Using LDA in SIESTA 5.4.2, we calculate the band gap of 9 crystals that contain indium one by one until a value of 0.308 eV, within 0.040 eV, is found.

As a starting point, earlier calculations supply the mean nearest-neighbour distance of each candidate, summarised below.

```
candidate           mean nearest-neighbour distance (Å)
InBi (P4/nmm)                                    3.1031
InCuSnO4 (Imma)                                  2.0633
Ga4InSb5 (Cm)                                    2.6478
Al2InN3 (Immm)                                   2.0368
Sc2InN3 (I4/mmm)                                 2.1971
InBi2SbSe6 (R3m)                                 2.8365
Al2In3Sb3P2 (Imm2)                               2.5879
YInAg2 (Heusler)                                 2.9476
MgZn2GaInO6 (Pm)                                 1.9501
```

We know from earlier results that, within crystals that contain indium, a larger mean nearest-neighbour distance usually comes with a smaller band gap, and we let this guide the choice.

1. The first candidate is Al2InN3. Its band gap is 2.443 eV.
2. We are above the target, so a crystal with a larger mean nearest-neighbour distance comes next. For InBi, with 3.1031 Å, the value is 0.000 eV.
3. From a straight line through the two latest results, the target should be near a mean nearest-neighbour distance of 2.9687 Å. The nearest candidate left is YInAg2, at 2.9476 Å, with a result of 0.000 eV.
4. Too low. Following the rule of thumb, we move to a smaller mean nearest-neighbour distance and calculate InBi2SbSe6 (2.8365 Å), which gives 0.312 eV.

This is close enough to the target of 0.308 eV, so this is the crystal we set out to find.